## Finding the biaxial strain in the (110) plane at which CsCl (CsCl type) has the desired electronic permittivity

At what biaxial strain in the (110) plane does the electronic permittivity of CsCl (CsCl type) reach 3.294, within 0.007? This is determined by calculations with LDA in VASP 6.6.1. The runs are restricted to the settings -4.5, -3, -1.5 and 0 %. Intermediate values cannot be computed.

The search begins at 0 %, with a result of 3.155. The first value, obtained at the extreme setting, falls short of the target. Only one side is left open, and the next run, with -1.5 %, gives 3.199. From a straight line through the last two points, about -4.7 % is expected to meet the target. The nearest setting is -4.5 %, and it gives 3.294. This agrees with the target of 3.294 within the tolerance. The search stops.